Determination of the biaxial strain in the (001) plane yielding a specified density for HfTi2GeO8 (P2)

The question is at which biaxial strain in the (001) plane the density of HfTi2GeO8 (P2) comes to 5.619 g/cm³, within 0.008 g/cm³. It was answered by calculations with PBEsol using VASP. Results can be obtained at -1.2, 0, +1.2 and +2.4 %, and at no other settings.

At 0 %, the first calculation yielded 5.575 g/cm³. Because stretching a crystal usually lowers its density, a value that is too low indicates on which side the next setting should lie. Accordingly, -1.2 % was tried, with a result of 5.622 g/cm³. This lies within the tolerance, and the search was ended after two runs.